To find a minimum direct gap of 1.44 eV, within 0.08 eV, among 11 crystals that contain iron, we evaluate the candidates one at a time with HSEsol in VASP. The structures we use had previously been relaxed with a different method, PBEsol. We already know the mean atomic mass of every candidate and list it below.

```
candidate,mean atomic mass (u)
FeSbS (P2_1/c),69.89
BiFeO3 (R3c),62.56
NaFeSe2 (P4_12_12),59.19
FeP2 (Pnnm),39.26
FeAs2 (Pnnm),68.56
NaFeO2 (P4_12_12),27.71
FeF2 (rutile),31.28
FeS2 (Pa-3),39.99
NaFeS2 (P4_12_12),35.74
ZrFe2Sn (Heusler),80.41
MgFePbH6 (F-43m),32.60
```

The choice follows a trend from earlier results for crystals that contain iron: those with a higher mean atomic mass mostly have a smaller minimum direct gap. A calculation for FeS2, the first candidate, yields 1.79 eV. Since the value is too high, the search moves to NaFeSe2, whose mean atomic mass is higher at 59.19 u. Its result is 1.79 eV. The value lies above the target, and FeAs2, with a higher mean atomic mass of 68.56 u, comes next. The calculation yields 1.39 eV. This crystal is the one the search looks for, so the search ends.